# Target volume per atom for Al3AsP2 (I-4m2): search over biaxial strain in the (110) plane

The aim is to find the biaxial strain in the (110) plane at which the volume per atom of Al3AsP2 (I-4m2) reaches 20.72 Å³, within 0.02 Å³. This is determined by calculations with LDA in GPAW. Calculations are available only at the following settings: -0.5, 0, +0.5 and +1 %.

Run 1 is made at 0 % and gives 20.82 Å³. It is known that stretching a crystal usually gives it more volume. As the value was too high, the search moved to -0.5 %, and the result was 20.72 Å³. This is within the tolerance, and the search was stopped after two runs.